We screen 14 crystals of two elements for a density of 3.656 g/cm³, allowing 0.300 g/cm³, with sequential revPBE+D3(BJ) calculations in VASP.

The table below lists the mean atomic mass, which we know in advance for all candidates.

```
candidate          mean atomic mass (u)
HgO (Pnma)                        108.3
HgO (P3_221)                      108.3
AlP (zinc blende)                  29.0
Ge3Pb (P3m1)                      106.3
BAs (wurtzite)                     42.9
SeS2 (C2)                          47.7
InN (wurtzite)                     64.4
GeO2 (P6_3/mmc)                    34.9
SiC (Pnnm)                         20.0
SnC (Pnnm)                         65.4
InTe (rock salt)                  121.2
BN (wurtzite)                      12.4
CdSe (NiAs type)                   95.7
SiO2 (P6_3/mmc)                    20.0
```

The choice follows a trend from earlier results: among crystals of two elements, a higher mean atomic mass mostly comes with a higher density.

InN comes first, with a calculated density of 6.798 g/cm³. Since the result is too high, the next candidate has a lower mean atomic mass. SiC (20.0 u) gives 3.128 g/cm³. A linear estimate from the last two results places the target near a mean atomic mass of 26.4 u. The nearest remaining candidate, AlP with 29.0 u, yields 2.420 g/cm³. AlP departs from the expected trend and moves the value away from the target. Other factors than the mean atomic mass play a role, and the search continues. To bring the value up, we move to SeS2, which has a higher mean atomic mass (47.7 u). Its result is 3.590 g/cm³. We reach the target with SeS2, at 3.590 g/cm³, after four runs in total.